The question is at which biaxial strain in the (001) plane the volume per atom of Na2LiS3 (Amm2) reaches 19.851 Å³, within 0.060 Å³. We answer it with PBEsol calculations in VASP 6.6.1. Any run has to use one of -2, -1, 0, +1 and +2 %. Settings in between are not available.

The first calculation is at 0 %, and it gives 20.084 Å³. The current value is too high, and stretching a crystal usually gives it more volume. So the next run uses −1 %. The result is 19.816 Å³.

That is within the tolerance, so the search stops here. Between the runs, a setting of about −0.87 % would hit 19.851 Å³ exactly.